Biaxial strain in the (010) plane and the volume per atom of Ge2SeS (Pmn2_1)

Calculations with rev-vdW-DF2 in VASP are used to locate the biaxial strain in the (010) plane at which the volume per atom of Ge2SeS (Pmn2_1) equals 22.890 Å³ to within 0.050 Å³. Runs are available only at 0, +0.8, +1.6 and +2.4 %.

The search starts at 0 %, where the value is 22.182 Å³. The result so far is too low. Since stretching a crystal usually gives it more volume, the next run uses +1.6 %, which gives 22.738 Å³. A linear estimate from the last two runs puts the target near +2.04 %. The closest setting available is +2.4 %, and it yields 23.012 Å³. No setting meets the target. The neighbours +1.6 % and +2.4 % bracket 22.890 Å³ without either falling within the tolerance. +2.4 % comes closest, at 23.012 Å³, and linear interpolation places the target near +2.04 %.